Searching crystals of three elements for a crystal with the wanted isotopically pure lattice thermal conductivity at 300 K

The question is which of 16 crystals of three elements has an isotopically pure lattice thermal conductivity at 300 K of 18 W/(m K), within 1 W/(m K). I calculate the isotopically pure lattice thermal conductivity at 300 K with PBEsol in the unnamed plane-wave code, one candidate at a time. Here is the Debye temperature for each candidate, as known from earlier calculations.

| candidate | structure | elastic Debye temperature (K) |
|---|---|---|
| Ba2Nb2O7 | C2/m | 233.83 |
| Ga5InSb6 | P3m1 | 238.33 |
| Zr3HfO8 | C222 | 369.74 |
| Mg2AsN3 | Cmc2_1 | 622.52 |
| In5SbAs4 | Imm2 | 227.47 |
| GaInO3 | R32 | 491.48 |
| Ga7Sb6As | R3m | 261.64 |
| GaIn6P7 | R3m | 306.19 |
| AlIn4As5 | R3m | 255.43 |
| ZnBeTe2 | Pmc2_1 | 267.81 |
| Ag2SiTe3 | Cmc2_1 | 176.40 |
| In5As3P2 | R3m | 256.69 |
| SiGePb | C2/m | 232.51 |
| MgZn5Te6 | Pmm2 | 214.89 |
| AgSi2P3 | Imm2 | 413.94 |
| GaIn3Sb4 | Pmm2 | 202.51 |

I let earlier results for crystals of three elements guide the choice. In those, the isotopically pure lattice thermal conductivity at 300 K is mostly higher where the Debye temperature is higher.

For GaIn6P7, the first candidate, the isotopically pure lattice thermal conductivity at 300 K comes out at 34 W/(m K). That is too high, so I take a crystal with a lower Debye temperature next: Ag2SiTe3, whose Debye temperature is 176.40 K. It gives 1 W/(m K). From the last two results, a straight line gives about 243.26 K for the Debye temperature. I take Ga5InSb6 (238.33 K), the nearest candidate left, and get 11 W/(m K). A straight line through the last two results puts the target at a Debye temperature of about 281.68 K. Of the crystals left, ZnBeTe2 comes nearest (267.81 K), and it gives 19 W/(m K). This meets the target 18 W/(m K) within the tolerance, and the search ends with this crystal.